**Matching a desired band gap within a set of crystals that contain silicon**

The question here is which of 9 crystals that contain silicon has a band gap of 0.228 eV, within 0.050 eV. The band gap is calculated with LDA in VASP 6.6.1, one candidate at a time. The table below lists the volume per atom of each candidate, taken from earlier calculations.

| candidate | structure | volume per atom (Å³) |
|---|---|---|
| Si3GeO8 | Cmmm | 8.124 |
| ZrPtSiGe | Pmm2 | 16.437 |
| RuSi | P2_13 | 12.751 |
| SiC3 | P-4m2 | 7.826 |
| ZrHfNi2Si4 | Pm | 13.673 |
| Si5SnC6 | C2 | 11.009 |
| PdIrRu2Si2 | P-6m2 | 13.164 |
| Si7Ge | Pm | 20.108 |
| SiSe2 | rutile | 20.549 |

In earlier results for crystals that contain silicon, the volume per atom and the band gap mostly move in opposite directions, those with a larger volume per atom having a smaller band gap. We follow this trend in choosing. The search opens with ZrPtSiGe, whose band gap is 0.000 eV. The result is too low. Following the rule of thumb, we pick ZrHfNi2Si4, which has a smaller volume per atom of 13.673 Å³, and obtain 0.000 eV. That falls short, so a crystal with a smaller volume per atom is next. For RuSi, with a volume per atom of 12.751 Å³, we find 0.225 eV. This crystal is the one we were looking for, found after three runs.